Among 8 crystals of space group I4/mmm that contain phosphorus, we search for one with a transverse speed of sound of 3.114 km/s within 0.050 km/s, calculating each candidate separately with MACE-MPA-0 in MACE.

The table below lists the volume per atom of every candidate, taken from earlier calculations.

| candidate | volume per atom (Å³) |
|---|---|
| LaY3P4 | 24.04 |
| GaNi7P2 | 11.81 |
| La2P | 26.80 |
| CsV2P2 | 22.42 |
| CsTi2P2 | 25.97 |
| NbP2 | 14.29 |
| BaBe2P2 | 18.54 |
| BaPd2P2 | 19.31 |

The choice was guided by earlier results for crystals of space group I4/mmm that contain phosphorus, among which those with a larger volume per atom mostly have a lower transverse speed of sound.

Starting with La2P, the calculated transverse speed of sound is 2.337 km/s.

The value lies below the target. The next candidate, BaPd2P2, has a smaller volume per atom of 19.31 Å³ and gives 2.191 km/s.

Against the rule of thumb, BaPd2P2 gives a result further from the target. The volume per atom alone therefore does not decide the outcome, and the search goes on. Since the value is too low, the next candidate is GaNi7P2, with a smaller volume per atom of 11.81 Å³. Its result is 3.081 km/s.

The search stopped here, since this crystal gives the required value within the tolerance.